Calculations with PBEsol in the unnamed plane-wave code are run on one candidate at a time to find which of 9 films with (001) faces that contain sulfur has a work function of 4.818 eV, within 0.030 eV. Earlier calculations supply the mean nearest-neighbour distance for the candidates, tabulated here.

```
candidate	crystal structure	film	mean nearest-neighbour distance (Å)
MgNb2S4(001)	Pnnm	6.7 Å	2.406
ReTeS(001)	F-43m	5.0 Å	2.441
GaMo4S8(001)	F-43m	9.7 Å	2.306
LuScS2(001)	–	11 Å, Sc at the surface	2.574
TiCr2S4(001)	C2/m	15.8 Å	2.326
Bi2SO2(001)	Pnnm	5.7 Å	2.276
CoS2(001)	Pa-3	8.1 Å	2.176
CuAsS(001)	Pnma	8.0 Å	2.198
LiCu4As3S4(001)	–	11 Å, Li at the surface	2.231
```

Earlier results suggest that, within films with (001) faces that contain sulfur, the work function is mostly smaller where the mean nearest-neighbour distance is larger. This informs the next choice.

1. The search starts with Bi2SO2(001), which gives 4.888 eV.
2. Above target. Next is GaMo4S8(001), whose mean nearest-neighbour distance is larger, at 2.306 Å. It returns 5.016 eV.
3. The result for GaMo4S8(001) moved away from the target, against the rule of thumb, so the mean nearest-neighbour distance is not all that counts. The search continues. As the value is above the target, MgNb2S4(001) is chosen next for its larger mean nearest-neighbour distance of 2.406 Å. It yields 4.117 eV.
4. The straight line through the two latest results meets the target at a mean nearest-neighbour distance near 2.328 Å. The next candidate, TiCr2S4(001) (2.326 Å), returns 4.800 eV.

The search ends with this crystal, which meets the target after four runs.